At what biaxial strain in the (111) plane does BaSnO3 (cubic perovskite) reach a volume per atom of 14.00 Å³, to within 0.03 Å³? I run PBEsol calculations in the unnamed plane-wave code to answer that. I can run the calculations at -3, -2, -1 and 0 % and at no other settings.

I start at -2 % and get 13.63 Å³. The value so far is too low. Since stretching a crystal usually gives it more volume, I move to 0 %, which gives 14.01 Å³.

That is within the tolerance, and the search stops here. Interpolating between the results, I estimate exactly 14.00 Å³ at about -0.05 %.